Among 10 crystals with the cubic Laves structure, we look for a density of 14.33 g/cm³ within 0.30 g/cm³. Candidates are run one after another, with LDA in Quantum ESPRESSO 7.5.

The table lists the known mean atomic mass of every candidate.

| candidate | mean atomic mass (u) |
|---|---|
| YAg2 | 102 |
| ZrW2 | 153 |
| HfCo2 | 99 |
| TaV2 | 94 |
| ZrV2 | 64 |
| ZrCo2 | 70 |
| CaNi2 | 52 |
| LaAl2 | 64 |
| SrIr2 | 157 |
| CaIr2 | 142 |

For crystals with the cubic Laves structure, those with a higher mean atomic mass mostly have a higher density. We use this to choose the next candidate.

1. First candidate: CaNi2, with 6.21 g/cm³.
2. Too low. Next is CaIr2, whose mean atomic mass is higher, at 142 u. The result is 13.76 g/cm³.
3. Fitting a straight line to the last two results points to about 149 u in mean atomic mass. Among those left, ZrW2 is nearest with 153 u. Its result is 14.34 g/cm³.

This crystal fits, and the search is done after three runs.